The question was which of 9 crystals that contain nitrogen had a band gap of 2.2 eV, within 0.2 eV. It was answered by AM05 calculations in ABINIT, one candidate after another. Before these calculations, all structures were relaxed with PBE. The mean atomic mass of every candidate was already known and is listed below.

| candidate | mean atomic mass (u) |
|---|---|
| Si3N4 (P6_3/m) | 20.0 |
| TcN (rock salt) | 55.5 |
| MgSc4ZnN4F4 (F-43m) | 28.7 |
| YSc2N3 (Pmmm) | 36.8 |
| ScN (P6_3/mmc) | 29.5 |
| NbRuN2 (P3m1) | 55.5 |
| GaIn2N3 (P3m1) | 56.9 |
| AlNO4 (I-4) | 17.5 |
| AlN (wurtzite) | 20.5 |

Among crystals that contain nitrogen, a higher mean atomic mass mostly went with a smaller band gap in earlier results, and the search made use of this.

1. The first calculation, for MgSc4ZnN4F4, gave a band gap of 1.9 eV.
2. Since the value was too low, Si3N4 was calculated next, as its mean atomic mass of 20.0 u was lower. The result was 4.2 eV.
3. The value exceeded the target, so the search moved to a higher mean atomic mass, taking AlN (20.5 u). It gave 4.0 eV.

The search closed without a result. From the values obtained and the rule that guided the choice of candidates, the mean atomic mass sought lay between 20.5 u and 28.7 u. Of the candidates still untried, none fell between these limits. Among the crystals computed, MgSc4ZnN4F4 was closest, at 1.9 eV.